Which of the crystals that contain indium has the wanted band gap: work so far

Which of the 9 crystals that contain indium reaches a band gap of 1.4 eV, within 0.1 eV? We answer this by calculating candidates one at a time with N12-SX in VASP 6.6.1. We did not relax the structures with the same method. They had been relaxed with r2SCAN before these calculations.

The following table lists the mean atomic mass of each candidate, known before the search.

```
candidate          mean atomic mass (u)
In4Sb3As (P-43m)                  112.4
InAu3Sb2 (I4/mmm)                 158.2
InCuSe2 (P-4m2)                    84.1
In4SbAs3 (P-43m)                  100.7
GaIn2AsP2 (Cm)                     72.7
In2BAsP2 (Cm)                      62.9
In2SbAs (P-4m2)                   106.6
Zr2TiIn (P4/mmm)                   86.3
TaNbIn2O8 (P2)                     52.6
```

Among crystals that contain indium, a higher mean atomic mass has mostly gone together with a smaller band gap in earlier results. That trend helps decide which candidate to try next.

We started with In4Sb3As, which gives 0.2 eV. Since the value is too low, we picked InCuSe2, which has a lower mean atomic mass of 84.1 u. The result is 0.7 eV. The result is below the target, which points to a crystal with a lower mean atomic mass. Next is GaIn2AsP2 (72.7 u), giving 1.4 eV. That matches the target of 1.4 eV within the tolerance, and the search ends after three runs.